**Finding a crystal of chosen formation energy among crystals that contain magnesium**

Among 16 crystals that contain magnesium, the task is to find a crystal whose formation energy is −0.466 eV/atom to within 0.100 eV/atom. The formation energy is calculated with PBEsol, in GPAW, candidate by candidate. The mean nearest-neighbour distance of each candidate, from earlier calculations, is listed below.

```
candidate,structure,mean nearest-neighbour distance (Å)
MgCdO2,P4/mmm,2.2574
MgAgAuSn,F-43m,2.9101
Y2MgNiCu,Cmmm,2.7291
Mg3CdSe2S2,Cmm2,2.4941
CaMg2Bi2,P-3m1,2.9872
Mg3S2,R32,2.5452
MgCdTeSe,P4/mmm,2.8687
Mg4In2SbAs,P4/mmm,3.0523
Mg6As3P,R-3m,2.6144
MgCd3Te4,Cm,2.7937
LiY2MgNi,Cmmm,2.7705
CaMg2AsN,P4/mmm,2.3415
MgO,wurtzite,1.9778
MgCdSi2As2P2,P-4,2.3665
Mg2ZnCdS4,Cm,2.3921
MgHfTa2O8,P2,1.9574
```

The choice is guided by earlier results for crystals that contain magnesium: where the mean nearest-neighbour distance is larger, the formation energy is mostly higher too.

First comes Y2MgNiCu. Its formation energy is −0.319 eV/atom. Too high, so the search moves to a smaller mean nearest-neighbour distance and takes Mg6As3P, with 2.6144 Å. The result is −0.447 eV/atom. Close enough to −0.466 eV/atom, so this crystal is the one looked for.